Searching films that contain indium for a given ionisation energy

Problem: from 8 films that contain indium, find a crystal with an ionisation energy of 5.41 eV (tolerance 0.07 eV). The ionisation energy is computed with PBE0 in the unnamed plane-wave code for one candidate at a time. The structures were not relaxed with the method used here but were obtained earlier with PBE.

For each candidate, the table lists the band gap obtained in earlier calculations.

```json
[
  {"candidate": "In4P3N(11-20)", "crystal structure": "R3m", "film": "10.2 Å", "band gap (eV)": 1.8},
  {"candidate": "Y2ScInN4(100)", "crystal structure": "I4/mmm", "film": "4.8 Å", "band gap (eV)": 2.0},
  {"candidate": "MgAlInO4(11-20)", "crystal structure": "R3m", "film": "5.0 Å", "band gap (eV)": 3.8},
  {"candidate": "ScAl2InO6(010)", "crystal structure": "P2_1/c", "film": "10.3 Å", "band gap (eV)": 4.0},
  {"candidate": "InAs(110)", "crystal structure": "zinc blende", "film": "4.4 Å", "band gap (eV)": 2.8},
  {"candidate": "Ga3InSb4(11-20)", "crystal structure": "R3m", "film": "11.2 Å", "band gap (eV)": 1.6},
  {"candidate": "In2CS(11-20)", "crystal structure": "R3m", "film": "11.5 Å", "band gap (eV)": 1.5},
  {"candidate": "Ga2InAs2P(11-20)", "crystal structure": "P3m1", "film": "6.2 Å", "band gap (eV)": 1.7}
]
```

For films that contain indium, earlier results indicate that a larger band gap mostly goes with a higher ionisation energy. The search uses this relation.

1. We start with Ga2InAs2P(11-20), which gives 5.84 eV.
2. Since the value exceeds the target, we turn to a crystal with a smaller band gap, In2CS(11-20) (1.5 eV). Its result is 5.44 eV.

This matches the target of 5.41 eV within the tolerance. The crystal sought has been found.